**Selecting from crystals of space group R-3m that contain iridium by mean nearest-neighbour distance**

We look for a crystal with a mean nearest-neighbour distance of 2.5349 Å within 0.0100 Å among 11 crystals of space group R-3m that contain iridium. Each candidate gets its own PET-OMat-S calculation in UPET. The candidates and their known mean atomic masses:

| candidate | mean atomic mass (u) |
|---|---|
| Co2NiIr | 92.2 |
| AuIrTe2 | 161.1 |
| Al2Cu3Ir3 | 102.7 |
| AuIrSe2 | 136.8 |
| FeIr | 124.0 |
| IrMo | 144.1 |
| PtIr | 193.7 |
| AuIrS2 | 113.3 |
| Ni2Cu2Ir | 87.3 |
| Be2AlGaIr4 | 110.5 |
| TiIrSi4 | 58.7 |

Among crystals of space group R-3m that contain iridium, a higher mean atomic mass mostly goes with a larger mean nearest-neighbour distance, according to earlier results. This guides our choice of candidates.

A first calculation for TiIrSi4 yields 2.4982 Å.

The result falls short of the target. Next comes Co2NiIr, whose mean atomic mass is higher at 92.2 u, and it yields 2.5160 Å.

A linear estimate from the last two results suggests a mean atomic mass of roughly 127.8 u. The closest remaining candidate is FeIr (124.0 u), which yields 2.5977 Å.

A straight line through the last two results places the target at a mean atomic mass of about 99.6 u. Among the remaining candidates, Al2Cu3Ir3 comes nearest, with 102.7 u, and gives 2.5385 Å.

With this the target 2.5349 Å is reached, and this crystal is our answer. The search uses four runs.